For C (diamond), we want to find the biaxial strain in the (111) plane at which the volume per atom comes to 5.567 Å³, within 0.030 Å³. We answer this with calculations using r2SCAN-L in VASP. It helps to know from the start that runs are possible only at -2.4, -1.2, 0, +1.2 and +2.4 % and at no setting in between.

To start, we run the calculation at 0 %. It gives 5.688 Å³.

Let us use what we know from physics. The current value is too high, and stretching a crystal usually gives it more volume. That points us toward -1.2 %, and the calculation gives 5.559 Å³. That result lies within the tolerance, and we can stop here. The search took two runs.